## Setting biaxial strain in the (001) plane to obtain a target mean nearest-neighbour distance for Zn3Cd4Te7 (Imm2)

The aim was to find the biaxial strain in the (001) plane at which the mean nearest-neighbour distance of Zn3Cd4Te7 (Imm2) reached 2.715 Å, within 0.001 Å. Calculations with PET-MAD-S 1.6 in UPET were used to answer this. The set of settings at which runs could be made was restricted to -2.4, -1.6, -0.8 and 0 %.

At 0 %, the first run gave 2.720 Å. The current value was too high, and stretching a crystal usually moves its atoms apart. Accordingly, −1.6 % was chosen as the next setting. Its run gave 2.711 Å. From the last two runs, a linear estimate placed the target near −0.89 %. The nearest available setting, −0.8 %, gave 2.715 Å. The tolerance was met at this point, and the search ended.